A search through crystals of two elements for a given volume per atom

One of 13 crystals of two elements is wanted with a volume per atom of 16.44 Å³, within 0.90 Å³. Candidates are calculated one at a time with MACE-MPA-0+D3(BJ), using MACE.

What is known beforehand is the mean atomic mass of each crystal, listed in the table below.

| candidate | structure | mean atomic mass (u) |
|---|---|---|
| ZrS3 | P2_1/m | 46.9 |
| Y2O3 | P-3m1 | 45.2 |
| SiO2 | P3_221 | 20.0 |
| Na2O | Pn-3m | 20.7 |
| Sn3N4 | P6_3/m | 58.9 |
| NiP2 | C2/c | 40.2 |
| PbI2 | R-3m | 153.7 |
| Lu2O3 | P-3m1 | 79.6 |
| NbP | I4_1md | 61.9 |
| InP | wurtzite | 72.9 |
| CdTe | wurtzite | 120.0 |
| Ga2O3 | Cmcm | 37.5 |
| ZnO | Pm-3n | 40.7 |

Among crystals of two elements, the mean atomic mass and the volume per atom tend to rise together in earlier results, so a higher mean atomic mass points to a larger volume per atom. This helps decide where to look.

The calculation begins with Y2O3 and returns 13.58 Å³. The result falls short, which calls for a crystal with a higher mean atomic mass. The choice falls on Sn3N4, at 58.9 u, and the calculation gives 16.78 Å³. That is within the tolerance, so this crystal is the one the search was looking for, found after two runs.